The question is which biaxial strain in the (10-10) plane brings the volume per atom of Zr4C3N (R-3m) to 13.26 Å³, within 0.03 Å³. Calculations with MACE-MPA-0 in MACE 0.3.16 answer it. The set of possible settings is limited to -1.6, -0.8, 0, +0.8 and +1.6 %.

The search starts at -0.8 %. The result is 12.80 Å³. The value so far is too low. It is known that stretching a crystal usually gives it more volume. This points to 0 %. The run there gave 12.94 Å³. A straight line through the last two runs reaches the target near +1.83 %. The nearest available setting is +1.6 %. It gives 13.25 Å³. This matches the target within the tolerance. The search ends here.